**Biaxial strain in the (0001) plane required for a given mean nearest-neighbour distance in TaNb5N6 (P-62m)**

The search determines the biaxial strain in the (0001) plane at which the mean nearest-neighbour distance of TaNb5N6 (P-62m) reaches 2.2303 Å to within 0.0010 Å, using revPBE calculations in SIESTA. Results are available solely for -1.6, -0.8, 0, +0.8 and +1.6 %.

A first calculation at 0 % yields 2.2175 Å. It is known that stretching a crystal usually moves its atoms apart. As the value obtained so far is too low, +1.6 % is chosen next and yields 2.2303 Å. This is within the tolerance of the target, and the search ends.